Candidates from crystals of space group R-3m that contain gold for a required longitudinal speed of sound

Using MACE-MPA-0 in MACE, calculate the longitudinal speed of sound of 9 crystals of space group R-3m that contain gold one by one until one comes to 3.1 km/s within 0.1 km/s. Table of mean nearest-neighbour distances for the candidates, taken from earlier calculations:

```
candidate   mean nearest-neighbour distance (Å)
Cs5AuSb2                                  3.438
GaAuO2                                    2.055
Li4AlAgAu2                                2.657
FeAu4                                     2.793
AuAsO2                                    2.097
AuPO2                                     2.085
Cu3AuO2                                   1.896
AuSbO2                                    2.125
InAuS2                                    2.390
```

Earlier results for crystals of space group R-3m that contain gold show that those with a larger mean nearest-neighbour distance mostly have a lower longitudinal speed of sound. Used this to choose the next candidate. For Cu3AuO2, taken first, the calculated longitudinal speed of sound is 3.4 km/s. That is above the target. Moved to a larger mean nearest-neighbour distance with AuAsO2, at 2.097 Å. Result: 3.9 km/s. The result for AuAsO2 moved away from the target, against the rule of thumb, so mean nearest-neighbour distance is not all that counts. Carrying on. Result above target. Next candidate Li4AlAgAu2, whose mean nearest-neighbour distance of 2.657 Å is larger. It gives 3.1 km/s. This is the crystal sought (target 3.1 km/s). Search stopped after three runs.